### Determination of the share of Ir replaced by Se that yields a target lattice parameter c in IrO2 (rutile)

For IrO2 (rutile), the share of Ir replaced by Se is sought at which the lattice parameter c comes to 3.12 Å, with a tolerance of 0.01 Å. The runs are HISS calculations performed in the unnamed plane-wave code. The available runs are restricted to 0, 6.25, 12.5 and 25 %, and no intermediate settings can be computed.

A first calculation at 6.25 % gives 3.10 Å. This is below the target. To establish which way the value changes, a second run is made at 12.5 %, with the result 3.09 Å.

Since the last step went the wrong way, the setting is moved to the opposite side, to 0 %, where the value is 3.12 Å. Since this is within the tolerance, the search terminates here, having required three runs.